Finding a wanted density of states near the Fermi level among crystals that contain iridium

Among 8 crystals that contain iridium, I searched for one with a density of states near the Fermi level of 0.285 states/eV per atom, within 0.030 states/eV per atom. The calculations used MS2 in GPAW, one candidate per run. The geometries come from an earlier relaxation with PBE. That is not the method behind the values here.

Below is the mean atomic mass of each candidate, known before the search.

```
candidate   structure  mean atomic mass (u)
NiIrRu2          P3m1                   113
CoNiIr2Si4         Pm                    77
Co2AgIr        P4/mmm                   104
LiIn2Ir       Heusler                   107
BaIr2B2        I4/mmm                   109
IrRu           P4/mmm                   147
Al2CuIr        P4/mmm                    77
RhIr             Pmmm                   148
```

Earlier results for crystals that contain iridium show that those with a higher mean atomic mass mostly have a higher density of states near the Fermi level. I used that to choose among the candidates.

The first candidate is RhIr. Its density of states near the Fermi level comes out as 1.079 states/eV per atom.

The result is above the target. I moved to a crystal with a lower mean atomic mass, CoNiIr2Si4 with 77 u. It comes out at 0.289 states/eV per atom.

This is the one. The search among the crystals stops here.